Goal: find, among 10 crystals of space group C2, a crystal with a band gap of 1.2 eV, within 0.1 eV. We run PBEsol in CP2K 2026.2 on one candidate at a time. Earlier calculations give us the volume per atom for each candidate, listed here:

| candidate | volume per atom (Å³) |
|---|---|
| TaNb3P4 | 15.638 |
| LaYNb2O8 | 12.938 |
| Si4GeSnO12 | 13.671 |
| HfSnSe2S2 | 29.138 |
| Ga2In3Sb5 | 33.032 |
| Cu4AuSn | 14.283 |
| Cu4AgSn | 14.269 |
| Li2TaNbO6 | 11.964 |
| TiSn2O6 | 13.153 |
| HfTiSe2S2 | 27.543 |

Here's a helpful pattern: among crystals of space group C2, the volume per atom and the band gap tend to move in opposite directions. A larger volume per atom mostly means a smaller band gap.

Starting with HfSnSe2S2, the result is 0.8 eV. Too low. Next is HfTiSe2S2, whose volume per atom is smaller at 27.543 Å³, and it gives 1.2 eV. So the search stops here: this crystal is the one, found after two runs.